Which of 11 crystals of space group C2/c has a band gap of 4.645 eV, within 0.200 eV? The band gap is calculated with HSE06@PBE in GPAW 26.7.0 for one candidate at a time. The crystal structures were relaxed beforehand with PBEsol.

The mean atomic mass of each candidate is already known:

```
candidate  mean atomic mass (u)
Ba2ZnO3                      65
SrAl4O7                      26
CsReN2F2                     64
Al2Si2O7                     20
Pb2TeS5                      88
HfSiO4                       45
YNbO4                        41
ZnGeO3                       37
RbLiF2                       33
LiTaSiO5                     37
NbAlO4                       31
```

Earlier results for crystals of space group C2/c show that those with a higher mean atomic mass mostly have a smaller band gap. This guides the choice of candidates.

First candidate: ZnGeO3. Its band gap is 3.845 eV.

That is too low. Next comes a crystal with a lower mean atomic mass: NbAlO4, at 31 u. It gives 4.745 eV.

This crystal is the one sought. Search complete.